**Which of the crystals that contain zinc has the minimum direct gap we want?**

The search here runs through 12 crystals that contain zinc, looking for a minimum direct gap of 3.238 eV within 0.100 eV. Each candidate is calculated in turn with LDA, using CP2K 2026.2. The atoms sit where a prior relaxation with r2SCAN placed them.

Known values of mean atomic mass for all candidates are collected below.

| candidate | structure | mean atomic mass (u) |
|---|---|---|
| ZnCd2Se2S | I-4m2 | 80 |
| CaZnO2 | I4_1/amd | 34 |
| ZnTe | P6_3mc | 96 |
| Zn2Cd2HgS5 | R3m | 72 |
| ZnP4 | P4_12_12 | 38 |
| ZnCdHgTe3 | Imm2 | 127 |
| ZnS | R3m | 49 |
| CaZnO2 | R-3m | 34 |
| RbZnCO3F | P-6m2 | 33 |
| CaMg2ZnCd2O6 | Cm | 40 |
| Zn2AlInO5 | P6_3/mmc | 39 |
| ZnAlGaO4 | Imma | 32 |

Previous results offer a hint for crystals that contain zinc: where the mean atomic mass is higher, the minimum direct gap is mostly smaller. To begin, CaZnO2 (R-3m) is calculated. Its minimum direct gap is 2.138 eV. To bring the value up, a crystal with a lower mean atomic mass is chosen: ZnAlGaO4, at 32 u. It gives 3.243 eV. That matches the target of 3.238 eV, so this crystal is the one sought.